The aim is to find the share of Ge replaced by Sn that brings the lattice parameter a of GeSb2Te2Se2 (single layer) to 4.148 Å with a tolerance of 0.004 Å. Calculations are carried out at the PBE level in VASP 6.6.1. The settings considered here are limited to 0, 33.3, 66.7 and 100 %.

Starting at 100 %, we obtain 4.220 Å. The starting setting lay at the end of the available range and produced a value that was too high. Only settings on one side are thus admissible, and 66.7 %, tested next, gives 4.196 Å.

From a linear estimate through the last two points, the target should lie at roughly 0 %. At 0 %, the closest available setting, we obtain 4.145 Å. Agreement with 4.148 Å is thus achieved within the tolerance, concluding the search after three runs.